### Finding the right biaxial strain in the (0001) plane for a target volume per atom of Hf2MoCN2 (P3m1)

We want to find the biaxial strain in the (0001) plane at which Hf2MoCN2 (P3m1) has a volume per atom of 10.923 Å³, to within 0.009 Å³. The calculations use PBEsol in VASP 6.6.1. In this set of calculations, runs are possible at -1.5, -1, -0.5 and 0 % and nowhere in between.

Starting at 0 %, we obtain 11.101 Å³. So far the result is too high. We know that stretching a crystal usually gives it more volume. That points us to -1 %, and this run gives 10.979 Å³. A linear estimate from the last two points puts the target near -1.46 %, so we run at -1.5 %, the closest setting, and get 10.919 Å³. That is within the tolerance, so the search ends here after three runs.